### Search over biaxial strain in the (0001) plane for a target density of Ni3Se2 (R32)

Calculations with PBEsol in GPAW 26.7.0 were used to find at which biaxial strain in the (0001) plane the density of Ni3Se2 (R32) came to 7.69 g/cm³, within 0.01 g/cm³. Runs were possible only at -1.5, -1, -0.5 and 0 %.

At 0 %, the first result was 7.64 g/cm³. The value so far was too low. Since stretching a crystal usually lowers its density, the next run used -1 %, which gave 7.74 g/cm³. From the last two runs, a linear estimate placed the target near -0.50 %. The closest setting that could be used was -0.5 %, where the value was 7.69 g/cm³. This met the target within the tolerance. In all, three runs were made.